## Tuning the mean nearest-neighbour distance of PtSe2 (CdI2 type) by biaxial strain in the (0001) plane

The biaxial strain in the (0001) plane is sought at which the mean nearest-neighbour distance of PtSe2 (CdI2 type) comes to 2.4927 Å, within 0.0010 Å. The mean nearest-neighbour distance is calculated with LDA in Quantum ESPRESSO 7.5. Runs can be made only at -3, -2, -1 and 0 %.

Starting at -2 %: 2.4851 Å.

It is known that stretching a crystal usually moves its atoms apart. With the value too low, the search moves to -1 %, which gives 2.4922 Å. The target is 2.4927 Å, and this result is within the tolerance. Total: two runs.